Which of 11 crystals of three elements has a minimum direct gap of 2.17 eV, within 0.30 eV? We calculate the minimum direct gap with r2SCAN+D4 in VASP, one candidate at a time. For each candidate, the volume per atom is available from earlier calculations:

```json
[
  {"candidate": "ZnCdSe2", "structure": "P3m1", "volume per atom (Å³)": 25.484},
  {"candidate": "KCdF3", "structure": "cubic perovskite", "volume per atom (Å³)": 16.928},
  {"candidate": "AlBiO3", "structure": "R3c", "volume per atom (Å³)": 10.903},
  {"candidate": "Zn2IN", "structure": "P3m1", "volume per atom (Å³)": 19.603},
  {"candidate": "Ag2ICl", "structure": "P4mm", "volume per atom (Å³)": 25.875},
  {"candidate": "AgNO2", "structure": "Imm2", "volume per atom (Å³)": 12.914},
  {"candidate": "LiHF2", "structure": "R-3m", "volume per atom (Å³)": 8.168},
  {"candidate": "LiSbO3", "structure": "R-3", "volume per atom (Å³)": 11.073},
  {"candidate": "Bi2SO2", "structure": "I4/mmm", "volume per atom (Å³)": 17.479},
  {"candidate": "NaHF2", "structure": "R-3m", "volume per atom (Å³)": 11.407},
  {"candidate": "Cs3BiBr6", "structure": "Fm-3m", "volume per atom (Å³)": 47.289}
]
```

The choice is guided by earlier results for crystals of three elements, in which a larger volume per atom mostly goes with a smaller minimum direct gap. Starting with KCdF3, we obtain 5.63 eV. The result is too high. Going to a larger volume per atom leads us to Ag2ICl (volume per atom 25.875 Å³), with a result of 1.93 eV. That is within the tolerance, so the search ends with this crystal.